Target: a band gap of 1.37 eV ± 0.10 eV, among 9 crystals that contain aluminium. Each band gap is calculated individually with PBEsol in PySCF 2.15.1. All calculations start from structures relaxed with r2SCAN.

The mean atomic mass is available for each candidate beforehand:

```
candidate           mean atomic mass (u)
ScAl3Ga2N6 (C2/m)                     29
Al5AsP4 (I-4)                         33
AlP (zinc blende)                     29
Al3GaIn2Sb6 (P3m1)                    93
AlAs (NiAs type)                      51
AlBN2 (P3m1)                          16
AlCuPd2 (P4/mmm)                      76
AlGa5As2N4 (P3m1)                     48
AlIn5P6 (Pmm2)                        66
```

The choice of candidate follows a trend seen in earlier results for crystals that contain aluminium: a higher mean atomic mass mostly comes with a smaller band gap.

The search begins with ScAl3Ga2N6, whose band gap is 2.81 eV. Above the target, so the search turns to a higher mean atomic mass. AlAs, at 51 u, yields 0.00 eV. A linear estimate from the last two results points to a mean atomic mass near 40 u. The closest remaining candidate is Al5AsP4, at 33 u, with a result of 1.44 eV. It is the crystal that was looked for, found after three runs.